### Finding the pressure that gives Al3B5N8 (Pmm2) a chosen band gap

The task: find the pressure at which Al3B5N8 (Pmm2) has a band gap of 2.46 eV, within 0.03 eV. We calculate with rev-vdW-DF2 in VASP 6.6.1. We restrict the search to 0, 2, 4 and 8 GPa, since these are the only settings at which a run is possible.

We begin at 0 GPa, which gives 2.74 eV. Our first choice is the setting at one end of the range, and the result is too high. Only one side is left to search. We continue with 4 GPa, which gives 2.38 eV. We now know the target falls between 0 GPa and 4 GPa. At 2 GPa we obtain 2.52 eV. Settings 2 GPa and 4 GPa are neighbours, and their results bracket 2.46 eV. Neither result is close enough. We report 2 GPa as the closest, at 2.52 eV, and a linear interpolation puts the target near 2.9 GPa.